### Which biaxial strain in the (001) plane sets the minimum direct gap of Ga2O3 (C2/m) to a given value

Target: minimum direct gap of Ga2O3 (C2/m) equal to 2.11 eV within 0.05 eV, varying biaxial strain in the (001) plane. Method PBEsol, code Quantum ESPRESSO. There are no runs outside 0, +1.5, +3 and +4.5 %, so intermediate settings cannot be checked.

At 0 % the result is 2.26 eV. Result of the first run is too high, and it was taken at the outermost setting. The search therefore continues on the only side left, with +1.5 %, giving 2.03 eV. Result: no match. The neighbouring settings 0 % and +1.5 % straddle 2.11 eV, and neither is within the tolerance. +1.5 % is nearest, at 2.03 eV, and a linear estimate between them places the target at about +1.0 %.